# Finding the strain along [1-100] under uniaxial stress at which MgZnO2 (P-6m2) reaches a set uniaxial stress

Using PBEsol in Quantum ESPRESSO 7.5, I search for the strain along [1-100] under uniaxial stress that gives MgZnO2 (P-6m2) a uniaxial stress of -0.8 GPa, with a tolerance of 0.2 GPa. The available settings are -2, -1, +1 and +2 %. I cannot run the calculation at any other value.

Starting at +1 %, I get 1.0 GPa.
At this point the result was too high. It is known that more stretching needs more tensile stress, so the next run used -1 % and gave -0.9 GPa.
The value is within the tolerance, which completes the search in two runs.